Which share of Si replaced by Ge gives WSi2 (I4/mmm) a volume per atom of 13.42 Å³, within 0.07 Å³? This is found by calculation, with PBEsol in GPAW. No setting other than 0, 12.5, 62.5, 87.5 and 100 % can be run.

A first run is made at 62.5 %. It gives 14.36 Å³.
The value is above the target. With only one run the direction is unclear, so 100 % is tried next, giving 14.94 Å³.
Drawing a straight line through the last two results puts the target near 2 %. At 0 %, the nearest available, the value is 13.42 Å³.
This is close enough, and the search ends.